# Dependence of the volume per atom of ReMoTe4 (P-6m2) on pressure

For ReMoTe4 (P-6m2), the aim is a volume per atom of 22.61 Å³ within 0.20 Å³, reached by varying the pressure. The runs use rev-vdW-DF2 in VASP 6.6.1. Runs can be carried out at 0, 2, 4, 6 and 8 GPa, and at no other setting.

The search begins at 0 GPa, where the result is 25.55 Å³. The value obtained so far is too high. Since pressure lowers the volume per atom, the next run uses 2 GPa, which gives 24.26 Å³.

Following a straight line through the two latest results leads to about 4.6 GPa. The nearest setting, 4 GPa, produces 23.32 Å³. A straight line through the last two runs reaches the target at about 5.5 GPa. The nearest available setting is 6 GPa, which gives 22.58 Å³. The result therefore matches the target of 22.61 Å³ within the tolerance, and no further runs are needed.